Among 15 crystals that contain ruthenium, one with a density of states near the Fermi level of 0.39 states/eV per atom, within 0.04 states/eV per atom, is sought. Calculations use SCAN in VASP, one candidate per run. The calculations used structures previously relaxed with PBEsol. Known mean atomic mass for all candidates is listed below.

| candidate | mean atomic mass (u) |
|---|---|
| ZrRuPb2O6 (Fm-3m) | 70.3 |
| YRu3Si2 (P6/mmm) | 74.7 |
| CoRu3Si2Ge2 (Pm) | 70.4 |
| SrCaRu2O6 (I-42m) | 42.6 |
| PtRu2 (Immm) | 132.4 |
| TaRuPb2O6 (P4/mmm) | 79.2 |
| SrRu2PbO6 (Amm2) | 59.3 |
| TiRu6Mo (P-6m2) | 93.8 |
| AlRuBi2O6 (C2/m) | 64.2 |
| Ba2ZrRuO6 (Fm-3m) | 56.3 |
| ZrRuBi (P-62m) | 133.8 |
| LaRu3SiSb (P-6m2) | 98.7 |
| RuSnPb2O6 (I4/m) | 73.0 |
| CoRuSi2 (P4/mmm) | 54.0 |
| NiCu2Ir2Ru3 (C222) | 109.2 |

Earlier results for crystals that contain ruthenium show that those with a higher mean atomic mass mostly have a higher density of states near the Fermi level. This guides the choice of the next candidate.

Ba2ZrRuO6 is calculated first and gives 0.72 states/eV per atom. The value is too high. SrCaRu2O6, whose mean atomic mass is lower at 42.6 u, gives 0.26 states/eV per atom. Linear estimate: mean atomic mass near 46.5 u. The nearest remaining candidate, CoRuSi2 at 54.0 u, gives 0.40 states/eV per atom. This is close enough to 0.39 states/eV per atom. The crystal sought has been found after three runs.